For HfTi2MoN4 (P3m1), the pressure is sought at which a mean nearest-neighbour distance of 2.1415 Å is obtained, with a tolerance of 0.0007 Å. All runs were carried out with PBE in VASP 6.6.1. The set of settings for which runs are possible is limited to 0, 1.5, 3, 4.5 and 6 GPa.

The search is started at 0 GPa, which yields 2.1503 Å. Because pressure usually brings the atoms closer together, and the current value is too high, the search was moved to 1.5 GPa. There, 2.1468 Å was obtained.

The target has not yet been reached in the direction taken, and the search is continued at 3 GPa, where 2.1434 Å is obtained. A linear estimate from the last two runs places the target at about 3.8 GPa. The calculation is therefore performed at 4.5 GPa, the closest available setting, and yields 2.1401 Å. The search was ended without a match. Although 2.1415 Å lies between the results of 3 GPa and 4.5 GPa, adjacent in the set of available settings, both deviate by more than the tolerance. The nearest value, 2.1401 Å, was obtained with 4.5 GPa, and interpolation places the target at about 3.9 GPa.

The runs are summarized below in chronological order.

| pressure (GPa) | mean nearest-neighbour distance (Å) |
|---|---|
| 0 | 2.1503 |
| 1.5 | 2.1468 |
| 3 | 2.1434 |
| 4.5 | 2.1401 |